This section looks for a crystal among 12 crystals that contain indium whose elastic constant C44 is 35 GPa, within 4 GPa. Candidates are calculated one after another with PET-MAD-S 1.6 in UPET 0.3.1. For each candidate, the mean nearest-neighbour distance is already known from earlier calculations:

| candidate | structure | mean nearest-neighbour distance (Å) |
|---|---|---|
| InAu3Bi4 | P-3m1 | 2.939 |
| InRh | CsCl type | 2.778 |
| Y2Sc4InN7 | R3m | 2.304 |
| GaIn2As2P | I-4m2 | 2.521 |
| InPb2 | I4/mmm | 3.401 |
| LiIn3Sb2Te2 | P-4m2 | 2.795 |
| In2SbAs | R3m | 2.690 |
| GaInO3 | P6_3/mmc | 1.988 |
| Li3In | Fm-3m | 2.878 |
| AlInTe2 | R-3m | 2.968 |
| Cs3RbLi2In2I12 | R3m | 3.158 |
| InSi2SbO8 | I-4m2 | 1.707 |

Earlier results for crystals that contain indium show that those with a larger mean nearest-neighbour distance mostly have a lower elastic constant C44. This guides the choice of candidates. Starting with InSi2SbO8, the calculation gives 97 GPa. The result exceeds the target. Moving to a larger mean nearest-neighbour distance, the next candidate is GaIn2As2P (2.521 Å), which gives 42 GPa. By a linear estimate from the last two results, the target corresponds to a mean nearest-neighbour distance of about 2.625 Å. Among those left, In2SbAs is nearest with 2.690 Å. It gives 19 GPa. No crystal was found. The search rule, together with the values computed so far, places the wanted mean nearest-neighbour distance between 2.521 Å and 2.690 Å. None of the candidates not yet computed lies in this window. For reference, the nearest result was that of GaIn2As2P: 42 GPa.